**Crystals of four elements: search by density**

Target: a density of 5.113 g/cm³ ± 0.100 g/cm³, among 10 crystals of four elements. Each density is calculated individually with PBE in CP2K.

The mean atomic mass of each candidate is already known:

| candidate | mean atomic mass (u) |
|---|---|
| Sr2ZrHfO6 (I4/m) | 54 |
| CaMgFeH6 (F-43m) | 14 |
| Sr2BiAsO6 (I4/m) | 56 |
| Si2GeCO8 (P3) | 22 |
| Rb2CaSnBr6 (P4/mmm) | 81 |
| SrCaNb2O6 (P4/mmm) | 41 |
| PdIrSiGe (Pm) | 100 |
| AlGaIn2P4 (Cm) | 56 |
| ZrHfZn2O6 (P4/mmm) | 50 |
| CdCuSn2O4 (Amm2) | 60 |

The choice of candidate follows a trend seen in earlier results for crystals of four elements: a higher mean atomic mass mostly comes with a higher density.

First, CdCuSn2O4 is calculated, giving a density of 6.092 g/cm³. Since the value is too high, we choose ZrHfZn2O6, whose mean atomic mass is lower at 50 u. The result is 5.994 g/cm³. That is too high, so a crystal with a lower mean atomic mass comes next: Si2GeCO8, with a mean atomic mass of 22 u. It gives 2.654 g/cm³. The last two results, on a straight line, reach the target at a mean atomic mass of about 43 u. We take SrCaNb2O6 (41 u), the nearest remaining, and get 5.089 g/cm³. It is the crystal that was looked for, found after four runs.